For CdHgS2 (P-4m2), we look for the biaxial strain in the (001) plane that brings the mean nearest-neighbour distance to 2.5248 Å, to within 0.0006 Å, using PBEsol calculations in VASP 6.6.1. The available settings are limited to -2.25, -1.5, -0.75 and 0 %.

At 0 %, the first result is 2.5324 Å. −1.5 % comes next, because the value is too high and stretching a crystal usually moves its atoms apart. This run gives 2.5261 Å. Still not far enough, although the direction was right. At −2.25 %, the result is 2.5231 Å. The target of 2.5248 Å lies between what −2.25 % and −1.5 % give, and those two are neighbours, so no setting remains to try. Neither result is within tolerance. The best available is −1.5 % with 2.5261 Å, and linear interpolation suggests about −1.83 %.